### Crystals that contain tungsten: selection by bulk modulus

This search covers 12 crystals that contain tungsten. The target is a bulk modulus of 70.3 GPa, within 0.9 GPa, calculated with MACE-MPA-0+D3(BJ) in MACE for one candidate at a time. Values of formation energy from prior calculations are available for all candidates:

```
candidate,formation energy (eV/atom)
W2TeSe3 (C2/m),-0.4607
WSeS (P-3m1),-0.7609
W4Te3Se5 (Cm),-0.4004
W2Mo2SeS7 (P3m1),-0.9308
W2Mo2SeS7 (Cm),-0.9282
WMoTeS3 (Pmn2_1),-0.7281
W3MoTe3SeS4 (Pm),-0.5727
W2MoSe2S4 (Cm),-0.8443
NbReWS6 (Cm),-0.8985
WMoTe4 (P-6m2),-0.1804
W2MoSe3S3 (Cm),-0.7919
Cu2WSe2S2 (Fmm2),-0.3536
```

Within crystals that contain tungsten, earlier data show that crystals with a higher formation energy mostly have a lower bulk modulus. This is used to direct the search.

The calculation for W2MoSe3S3, the first candidate, gives a bulk modulus of 66.1 GPa. The result falls short of the target, so the search turns to a lower formation energy. With NbReWS6, whose formation energy is -0.8985 eV/atom, the value is 58.2 GPa. With NbReWS6, the value moved the wrong way, despite the guide. The formation energy does not account for everything, and further candidates are calculated. As the value is below the target, W2Mo2SeS7 (P3m1) is tried next, having a lower formation energy (-0.9308 eV/atom). It yields 69.9 GPa. This crystal is the one sought, and the search ends here.